Which of 9 gallium-doped crystals reaches a maximum gap near the Fermi level of 0.834 eV, within 0.100 eV? To answer this, the maximum gap near the Fermi level is computed with PBE in VASP 6.6.1 for one candidate at a time. Earlier calculations already provide the change in volume per atom for every candidate, and these values are collected in the following table.

| candidate | crystal structure | defect | change in volume (%) |
|---|---|---|---|
| PbTiO3 | P4mm | Ga-doped, cell of 30 atoms | 0.22 |
| Mg2Zn3O5 | Cm | Ga-doped, cell of 30 atoms | 0.88 |
| CaCN2 | R-3m | Ga-doped, cell of 32 atoms | 2.91 |
| Al2InN3 | P3m1 | Ga-doped, cell of 36 atoms | 0.54 |
| MgTe | wurtzite | Ga-doped, cell of 36 atoms | 0.28 |
| MgZn3CdO5 | R3m | Ga-doped, cell of 40 atoms | -1.18 |
| SiGeO4 | P2_1 | Ga-doped, cell of 24 atoms | 3.35 |
| Zn5SeS4 | I-4 | Ga-doped, cell of 30 atoms | 1.61 |
| Al2AsP | P-4m2 | Ga-doped, cell of 32 atoms | 0.04 |

Among gallium-doped crystals, earlier results show that those with a larger change in volume per atom mostly have a larger maximum gap near the Fermi level. This guides the choice of the next candidate.

The first candidate is Ga-doped SiGeO4, whose maximum gap near the Fermi level comes out as 3.711 eV.

Since the result lies above the target, a crystal with a smaller change in volume per atom is taken next: Ga-doped Al2AsP, at 0.04 %, which gives 1.270 eV.

With the last result too high, Ga-doped MgZn3CdO5 is chosen next for its smaller change in volume per atom of -1.18 %. Its calculation gives 0.450 eV.

With the results in hand, the search comes to an end without a crystal that fits. Both the guiding rule and the values so far indicate a change in volume per atom between -1.18 % and 0.04 % for the wanted crystal, but the untried candidates all fall outside that range. The best approach to 0.834 eV was Ga-doped MgZn3CdO5's, at 0.450 eV.